Matching a set effective electron mass within a group of crystals that contain aluminium

Which of 14 crystals that contain aluminium has an effective electron mass of 0.812 mₑ, within 0.030 mₑ? The effective electron mass is calculated with PBE+D3 in SIESTA, one candidate at a time. Each candidate's band gap, taken from earlier calculations, is listed below.

| candidate | band gap (eV) |
|---|---|
| MgZnAl4O8 (F-43m) | 4.43 |
| Al7InP8 (R3m) | 1.01 |
| AlInO3 (P6_3/mmc) | 2.09 |
| Li3AlGa2O6 (C2/m) | 1.52 |
| AlAgTe2 (I-42d) | 1.32 |
| Al2AsP (R3m) | 1.41 |
| AlInP6O18 (P1) | 4.56 |
| Al3InAs2P2 (R3m) | 1.46 |
| LiAlO2 (R-3m) | 6.32 |
| Al2BAsP2 (I-4m2) | 0.73 |
| Al2GaInSiO8 (Cm) | 2.28 |
| AlGa4As5 (I-4) | 0.66 |
| AlP3O9 (Cc) | 5.67 |
| AlGaInN3 (Cm) | 1.32 |

In earlier results for crystals that contain aluminium, band gaps and effective electron masses mostly rise together, a larger band gap going with a larger effective electron mass. This guides the choice.

The first run, for AlGa4As5, gives 0.040 mₑ. The result is too low. AlP3O9, with the larger band gap of 5.67 eV, follows and gives 0.798 mₑ. This crystal is therefore the answer, found after two runs.